This section describes a search for the biaxial strain in the (001) plane at which the calculated minimum direct gap of ZrO2 (Pca2_1) equals 3.878 eV within 0.020 eV. All runs used PBEsol as implemented in GPAW. Runs are available at -3, -2, -1 and 0 % and at no other settings.

We began at 0 %, which yields 3.974 eV.

Since the first run was made at an extreme setting and the value obtained was too high, the remaining settings all lie on one side. Of these, -1 % is the next, and it gives 3.917 eV.

The last two values, joined by a straight line, point to about -1.7 %. Since -2 % is the closest available setting, it was used next and gives 3.841 eV.

Settings -2 % and -1 % are adjacent among those available, and the target of 3.878 eV lies between their results, yet neither result falls within the tolerance. The closer of the two is -2 %, with 3.841 eV. A linear interpolation between the two results reaches the target at about -1.5 %.